To find the biaxial strain in the (0001) plane giving Na2TiMoO6 (R3) a volume per atom of 10.826 Å³ (tolerance 0.050 Å³), a series of PBEsol calculations was carried out in GPAW. Results can only be obtained for -3, -1.5, 0, +1.5 and +3 %.

The search begins at +1.5 %, which gives 11.500 Å³. At this stage the result is too high. It is known that stretching a crystal usually gives it more volume, so the search moved to 0 %, which gave 11.255 Å³.

A linear estimate from the last two runs puts the target at roughly -2.6 %. The closest setting available is -3 %, and it gives 10.829 Å³. The result is within the tolerance, and no further runs are needed.